Which of the crystals that contain vanadium has the wanted density

The target was a density of 14.359 g/cm³, within 0.100 g/cm³, and the candidates were 11 crystals that contain vanadium. I calculated them one at a time with MACE-MPA-0 in MACE.

The mean atomic mass of each candidate was already known and is listed below.

```
candidate    structure  mean atomic mass (u)
V3MoSi2           Fmm2                    51
VAlMoGe3            Cm                    65
HfV2H4          I4_1/a                    41
La2VNiO6        P4/mmm                    48
V3Ga              Cmmm                    56
Ta3NbV2AsP5         Cm                    81
VPt             P4/mmm                   123
TaVSiC             R3m                    68
Nb3VN5              Cm                    44
Ta2V3CN4          P3m1                    58
Na3VH6O7            R3                    14
```

I relied on a trend seen in earlier results for crystals that contain vanadium: a higher mean atomic mass mostly came with a higher density.

The search began with Ta2V3CN4, for which I got 9.854 g/cm³.

That was too low, so I took a crystal with a higher mean atomic mass next: Ta3NbV2AsP5, with a mean atomic mass of 81 u. It gave 8.824 g/cm³.

The step to Ta3NbV2AsP5 led away from the target, against expectation, so the mean atomic mass did not tell the whole story. The search continued. Since the value was too low, I went for VPt, with a higher mean atomic mass of 123 u. It came out at 14.333 g/cm³.

That was it: VPt came out at 14.333 g/cm³, meeting the target of 14.359 g/cm³. The search took three runs.